The question is which of 11 crystals of three elements has a band gap of 1.900 eV to within 0.100 eV. The band gap is obtained candidate by candidate from HSE06 calculations in VASP. Earlier calculations provide the mean nearest-neighbour distance for each of the candidates, which we collect in the table below.

```
candidate,structure,mean nearest-neighbour distance (Å)
VTlF8,Amm2,1.90
TiSnO4,I-4m2,1.98
Ba3Se2S,Immm,3.25
Cd4SeS3,Cm,2.56
MgZn2O3,P-3m1,2.12
CsNa2P,Heusler,3.28
SrMg2Sb2,P-3m1,2.97
Ga3As2P,I-4m2,2.42
Sr2HfSe4,I4/mmm,2.71
BaSnO3,R-3,2.17
NaInSe2,I-42d,2.67
```

Since earlier results for crystals of three elements show that a larger mean nearest-neighbour distance mostly comes with a smaller band gap, we choose the next candidate with this in mind. The search starts with MgZn2O3, for which the result is 3.662 eV. Since the result is above the target, we turn to a crystal with a larger mean nearest-neighbour distance, namely SrMg2Sb2 (2.97 Å). It gives 1.476 eV. Drawing a straight line through the last two results, we expect the target near a mean nearest-neighbour distance of 2.81 Å. The closest remaining candidate is Sr2HfSe4 (2.71 Å), which yields 0.876 eV. The result for Sr2HfSe4 moved away from the target, against the rule of thumb, so the mean nearest-neighbour distance is not all that counts. The search continues nonetheless. Since the result is below the target, we turn to a crystal with a smaller mean nearest-neighbour distance, namely BaSnO3 (2.17 Å). It gives 4.466 eV. On a straight line through the last two points, the target corresponds to a mean nearest-neighbour distance of about 2.56 Å. We therefore take Cd4SeS3, whose mean nearest-neighbour distance of 2.56 Å is the closest left, and obtain 1.934 eV. This crystal satisfies the target of 1.900 eV, which ends the search.